To see where the lattice parameter b of GaInP2 (Cm) comes to 11.9382 Å within 0.0050 Å, I varied the pressure and calculated each case with PBEsol in VASP 6.6.1. Any run I do has to be at one of 0, 0.5, 1, 1.5 and 2 GPa, as no other settings are possible.

My first run, at 0.5 GPa, gave 11.9901 Å. The value so far was too high. Since pressure usually shortens the lattice parameters, I knew which side to go to, and the next run at 1.5 GPa gave 11.9404 Å. This is close enough to 11.9382 Å, and the search ended with that run.